For Si3PbC4 (P-43m), I searched for the share of Pb replaced by Ge that gives a density of 4.0 g/cm³ within 0.1 g/cm³, using calculations with PET-MAD-S 1.6 in UPET 0.3.1. Only 0, 33.3, 66.7 and 100 % could be used as settings in my runs.

At 0 %, where I began, the value came out as 5.8 g/cm³. I began with the extreme setting, but the value it gave was too high. All remaining settings lay on one side of it. With 33.3 % I obtained 5.3 g/cm³. The value was getting closer but had not reached the target yet. I therefore tried 66.7 %, a bit further on, which gave 4.6 g/cm³. Using the last two runs for a linear estimate, I expected the target at roughly 95 %. At 100 %, the closest setting I had, the result was 4.0 g/cm³. The result is within the tolerance, which ended the search after four runs.